# Exercise: tuning the band gap of AlHO2 (Pmn2_1) through the pressure

Exercise: find the pressure for which the band gap of AlHO2 (Pmn2_1) equals 7.56 eV to within 0.03 eV. We use SCAN, as implemented in VASP. The allowed settings are 0, 2.5, 5 and 10 GPa, and no others.

At 0 GPa, the calculation gives 6.97 eV. A first result below the target at the outermost setting leaves only one direction open. The search therefore turns to 2.5 GPa and finds 7.13 eV. A linear estimate from the last two runs gives about 9.2 GPa. The nearest setting we can use is 10 GPa. There the value is 7.57 eV. The result agrees with the target 7.56 eV within the tolerance. We stop after three runs.

All runs from this exercise are collected in the following table. The order is the order of calculation.

| pressure (GPa) | band gap (eV) |
|---|---|
| 0 | 6.97 |
| 2.5 | 7.13 |
| 10 | 7.57 |